Which biaxial strain in the (001) plane brings the strain normal to the plane of NiGe2 (Cmce) to −1.27 %? We accept results within 0.10 %. Each run is done with VASP at the r2SCAN level. Runs are only possible at -2, -1, +1 and +2 %.

We start at −2 %. The result is 1.45 %. So far the result is too high. From physics, a crystal that is stretched in a plane usually gets thinner across it. The next setting is chosen on the side this points to. −1 % gives 0.71 %. The last two runs suggest, by a straight line, a setting of about +1.7 %. The closest we can use is +2 %. It gives −1.22 %. That is close enough to −1.27 %. We stop after three runs.

All runs from this page are collected here. They appear in the order they were made.

```
strain (%),normal strain (%)
-2,1.45
-1,0.71
2,-1.22
```